The target is a lattice parameter c of 15.5327 Å for NaRhO2 (R-3m), within 0.0700 Å. The setting to vary is share of Na replaced by Li. Each run uses PBE in VASP. The settings at which a calculation may be performed are restricted to 0, 33.3, 66.7 and 100 %.

The first run is at 66.7 %. It gives 14.6626 Å.
Too low so far. One point cannot show the trend. The next run is at 33.3 %, and it gives 15.1083 Å.
The last two runs give a straight line. That line hits the target at roughly 1 %. So the next run is at 0 %. It yields 15.4968 Å.
The target is 15.5327 Å, and this is within the tolerance. We stop here.